At which biaxial strain in the (001) plane does the band gap of Ge2SiN4 (Cc) reach 2.67 eV, within 0.01 eV? Calculations with PBE+D3(BJ) in VASP 6.6.1 answer this. The structures used here had first been relaxed with PBEsol. Calculations are available only at the following settings: -1.5, -1, -0.5 and 0 %.

Starting at -0.5 %, the run gives 2.57 eV.

The value is below the target, but the direction is not yet known, so we try -1.5 %. This gives 2.67 eV.

The search is complete, since the result now meets the target of 2.67 eV within the tolerance. It used two runs.